**Locating the share of Ga replaced by Sc at which Ga2InN3 (Cm) reaches a target lattice parameter b**

Calculations with PBEsol in VASP 6.6.1 determine the share of Ga replaced by Sc at which Ga2InN3 (Cm) has a lattice parameter b of 3.437 Å, to within 0.010 Å. The available settings are limited to 0, 25, 50, 75 and 100 %.

At 25 % the result is 3.337 Å. Too low. With one run the direction is unknown, so a second run is made at 75 %: 3.468 Å. Between 25 % and 75 % lies the target. At 50 % the value is 3.400 Å. No setting meets the tolerance. The target 3.437 Å lies between the results of the neighbouring settings 50 % and 75 %, but neither is close enough. The closest is 75 %, at 3.468 Å. Linear interpolation between the two reaches the target at about 64 %.